ScBO3 (R-3c): setting the bulk modulus by share of O replaced by S

The question is which share of O replaced by S brings the bulk modulus of ScBO3 (R-3c) to 82.29 GPa, within 4.00 GPa. Calculations with PBE in the unnamed code answer it. The set of possible settings is limited to 0, 33.3, 66.7, 83.3 and 100 %.

Run one is at 100 %. It gives 71.48 GPa. The first setting lay at the edge of the range. The resulting value was too low. The search could only continue in one direction. It continued with 83.3 %. The value there is 71.66 GPa. Right direction, too small a step. The next setting is 66.7 %. It yields 83.57 GPa. This is close enough to 82.29 GPa. The search is complete. Exactly 82.29 GPa corresponds to about 68.5 %, by interpolation between runs.

The table lists every run described above, in the order made.

| share replaced (%) | bulk modulus (GPa) |
|---|---|
| 100 | 71.48 |
| 83.3 | 71.66 |
| 66.7 | 83.57 |